Finding the thickness of a film with (10-10) faces that gives RuMoP (P-62m) its target work function

The question for RuMoP (P-62m) is at which thickness of a film with (10-10) faces its work function reaches 4.091 eV, within 0.006 eV. We answer it with PBE calculations in VASP. The settings available for runs are 5.2, 10.5, 15.7 and 21 Å, and only those.

First up is 5.2 Å, giving 4.207 eV. Run one was already at the end of the range, and the value was too high. That leaves one direction to go, so the next run used 15.7 Å. Result: 4.079 eV. We now have the target bracketed by 5.2 Å and 15.7 Å. Next is 10.5 Å, between them, giving 4.093 eV. That result is within the tolerance, which wraps up the search after three runs.

The table below lists every run from this memo in the order it was carried out.

```
thickness (Å)	work function (eV)
5.2	4.207
15.7	4.079
10.5	4.093
```